# Tuning the film height of HfS3 (single layer) by biaxial strain in its plane

Calculations with r2SCAN in VASP are used to find a suitable biaxial strain in its plane for HfS3 (single layer). The target is a film height of 5.79 Å. The tolerance is 0.01 Å. The available settings are limited to 0, +0.8, +1.6 and +2.4 %.

The starting setting is 0 %. The calculated value there is 5.85 Å. With +0.8 %, the second run gives 5.82 Å. It is chosen because the first run, made at the end of the range, gave a value that is too high. Only one side of the range was left to search. A straight line through the last two runs reaches the target at about +1.60 %. The nearest available setting is +1.6 %. The run at +1.6 % gives 5.79 Å. The run at +1.6 % gives 5.79 Å. This meets the target of 5.79 Å. The search took three runs.